## Adjusting biaxial strain in the (0001) plane to reach a chosen effective electron mass in BN (P6_3/mmc)

Task: find the biaxial strain in the (0001) plane at which the effective electron mass of BN (P6_3/mmc) reached 0.526 mₑ, within 0.005 mₑ. Calculations were run with non-SCC DFTB+LJ in DFTB+ 25.1. Before these runs, the structures had been relaxed using rev-vdW-DF2. Runs were possible only at -2.4, -1.2, 0, +1.2 and +2.4 %.

Run 1 was made at 0 % and gave 0.574 mₑ. Since the value was too high and one run gave no direction, the next run was placed at +2.4 %. Result: 0.627 mₑ.

Fitting a straight line to the last two runs gave about −2.2 %. The closest setting on hand, −2.4 %, was run next and gave 0.527 mₑ. The result lay within the tolerance, so the search stopped there.